For TiPtGe (half-Heusler) we are looking for the biaxial strain in the (110) plane that gives a density of 10.403 g/cm³, with a tolerance of 0.040 g/cm³. The calculations use SCAN+rVV10 in VASP. The list of possible settings is short: -3, -1.5, 0, +1.5 and +3 %. Nothing outside that list can be run.

Starting at +1.5 %, we get 10.066 g/cm³. The value so far is too low. We know that stretching a crystal usually lowers its density, so the next setting should be on the side this points to. That is -1.5 %, and it gives 10.418 g/cm³. Close enough, so no further runs are needed.